## Candidates among crystals of space group Imm2 for a wanted Young's modulus

The target was a Young's modulus of 108.86 GPa, within 6.00 GPa. The candidates were 14 crystals of space group Imm2. I calculated one at a time, with MACE-MPA-0 in MACE. The table lists the mean nearest-neighbour distance of every candidate. These values come from earlier calculations.

| candidate | mean nearest-neighbour distance (Å) |
|---|---|
| GeSn3C2 | 2.288 |
| Mg2HgSe2S | 2.565 |
| Hf2GeC | 2.324 |
| Zn2CdHg2Te5 | 2.754 |
| GePb3C2 | 2.382 |
| LaYAl2O6 | 2.001 |
| Si2Ge2PbC | 2.239 |
| In4BAsP4 | 2.459 |
| AlGa4Sb5 | 2.683 |
| Co3PtRuSi10 | 2.334 |
| Si4SnPbC4 | 2.036 |
| Mg2Zn2CoO5 | 2.145 |
| CoCu3 | 2.497 |
| GaIn4Sb5 | 2.792 |

Earlier results help here. For crystals of space group Imm2, those with a larger mean nearest-neighbour distance mostly show a lower Young's modulus. So the mean nearest-neighbour distance guides the search. First up was Mg2HgSe2S. The result was 43.76 GPa. The value was too low, so the next candidate needed a smaller mean nearest-neighbour distance. Hf2GeC has 2.324 Å. Its result was 139.53 GPa. A straight line through the last two results puts the target at a mean nearest-neighbour distance of about 2.401 Å. Of those left, GePb3C2 comes nearest, at 2.382 Å. It gave 67.22 GPa. The last two results, on a straight line, call for a mean nearest-neighbour distance near 2.349 Å. Among the remaining crystals, Co3PtRuSi10 is closest with 2.334 Å. Its result was 83.53 GPa. The search came up empty after four runs. For a target of 108.86 GPa, the results and the search rule say the mean nearest-neighbour distance should lie between 2.324 Å and 2.334 Å. No untried candidate does. Co3PtRuSi10 was the closest, at 83.53 GPa.